Suppose we need the strain normal to the plane of AlBN2 (Cm) to be 0.30 %, to within 0.03 %. At which biaxial strain in the (001) plane does that happen? Calculations with PBE in VASP can tell us. Before you choose, check which settings are available. The calculations exist only for -1, -0.5, +0.5 and +1 %.

Our first try is at +0.5 %, and it gives -0.15 %.

So far the value is too low. Since a crystal that is stretched in a plane usually gets thinner across it, the next setting should lie on the side this points to, so we try -0.5 %. It gives 0.14 %.

Next, we draw a straight line through the last two points. It meets the target near -1.05 %, so we run at -1 %, the closest setting, and get 0.29 %.

Here the result matches the target of 0.30 % within the tolerance, and the search ends.